Finding the strain along [0001] under uniaxial stress that gives AlGaSbAs (R3m) a set mean nearest-neighbour distance

Task: find the strain along [0001] under uniaxial stress at which AlGaSbAs (R3m) has a mean nearest-neighbour distance of 2.5268 Å ± 0.0010 Å, using PET-OMat-S in UPET. You can run the calculation at -2, -1, 0, +1 and +2 %, but at no other setting.

At 0 %, the first result is 2.5408 Å. The current result is too high. Because stretching a crystal usually moves its atoms apart, the step goes to -1 %. It gives 2.5336 Å.

A straight line through the last two results points to roughly -1.9 %. We take -2 %, the nearest setting available, and get 2.5267 Å. The result is close enough to 2.5268 Å, and the search ends here.